The search covers 11 crystals that contain aluminium and stops at one whose band gap is 7.615 eV, within 0.100 eV. Calculations use PBE+D3(BJ) in SIESTA, one candidate per run. A prior relaxation with PBE provided the crystal structures for these calculations.

For all candidates, the mean atomic mass is known beforehand:

```
candidate          mean atomic mass (u)
Al2GaAsP2 (Imm2)                     43
AlIn5AsP5 (P1)                       69
GaAl3N4 (P6_3mc)                     26
AlGa2InO6 (Cm)                       38
AlGa2Sb2As (Imm2)                    81
CaLiAlF6 (P-31c)                     21
Al5Ga3N8 (Cm)                        29
Al3InO6 (Cm)                         29
Al3BP4 (Cm)                          27
Al3Ga3As2N4 (Cm)                     41
Al6AsP5 (R3)                         33
```

Among crystals that contain aluminium, a higher mean atomic mass mostly goes with a smaller band gap, according to earlier results. This guides the choice of candidates.

The first run, for AlIn5AsP5, yields a band gap of 0.821 eV. With the value too low, CaLiAlF6 follows, with a lower mean atomic mass of 21 u. It yields 7.596 eV. That is within the tolerance, which ends the search with this crystal.